We look for the biaxial strain in the (0001) plane that brings the static permittivity of ScAlMgO4 (R3m) to 14.63, to within 0.05, with PBE calculations run in VASP 6.6.1. The available settings are 0, +0.5, +1 and +1.5 %, and no others.

The first run, at 0 %, gives 13.54. The first run used an end setting of the range and its result was too low, so only settings on one side remain. The next is +0.5 %, which gives 13.88. A straight line through the last two results points to roughly +1.60 %. We take +1.5 %, the nearest setting available, and get 14.61. That meets the target 14.63 within the tolerance. Search complete after three runs.